## Locating the share of N replaced by O at which La4B2N5 (C2/m) attains a required lattice parameter a

To identify the share of N replaced by O giving a lattice parameter a of 12.6410 Å (tolerance 0.0300 Å) for La4B2N5 (C2/m), we performed SevenNet-l3i5 calculations in SevenNet 0.13.0 at several settings. Runs are available at 0, 40, 60, 80 and 100 % and at no other settings.

We began at 80 %, which yields 12.3829 Å.

The value is too low. A further run at 60 % was needed to determine the direction of the trend, and gives 12.3936 Å.

As the value moved towards the target without reaching it, we went on to 0 %, where the result is 12.6305 Å.

As this falls within the tolerance, the search stops, having taken three runs in total.

For completeness, the calculations are collected in the following table in chronological order.

| share replaced (%) | a (Å) |
|---|---|
| 80 | 12.3829 |
| 60 | 12.3936 |
| 0 | 12.6305 |